### Finding the biaxial strain in the (001) plane at which CrWSi4 (Cmmm) reaches a chosen density

For CrWSi4 (Cmmm), the question is what biaxial strain in the (001) plane gives a density of 7.650 g/cm³, within 0.020 g/cm³. Runs at different settings were calculated in UPET with PET-OMAD-S. No settings other than -1.6, -0.8, 0, +0.8 and +1.6 % can be used in the calculations.

Starting at −1.6 %, the calculated value is 7.842 g/cm³. At this stage the value is too high. Since stretching a crystal usually lowers its density, the search moved to 0 %, and the calculation there gave 7.641 g/cm³. This result is close enough to the target of 7.650 g/cm³, and the search stops after two runs. Interpolation between the runs gives about −0.072 % as the setting for exactly 7.650 g/cm³.